For WS3 (P4/ncc), we seek the share of W replaced by Mo at which the volume per atom equals 23.532 Å³ within 0.020 Å³, using r2SCAN+D3(BJ) calculations in VASP. For reference, the available settings are 0, 25, 50, 75 and 100 %, and no others.

A first run is made at 50 %. The result is 23.724 Å³. This is too high. One run does not show which way to go, so a second run is made at 25 %. It gives 23.818 Å³.

Since the change went away from the target, the next setting is 75 %, in the other direction. It yields 23.627 Å³. A linear estimate based on the two most recent runs points to about 100 %. Running at the nearest setting, 100 %, gives 23.531 Å³. This lies within the tolerance, so the search ends after four runs.